The aim is the pressure at which the volume per atom of Na3ScAs2 (Cmmm) comes to 26.59 Å³, within 0.30 Å³. The runs use PBE in CP2K. Calculations are available only at 0, 2, 4 and 8 GPa.

At 0 GPa, the first run yields 30.33 Å³. The current value is too high, and pressure lowers the volume per atom. This points to 4 GPa as the next setting. It gives 26.79 Å³. The value falls within the tolerance, and no further runs are needed.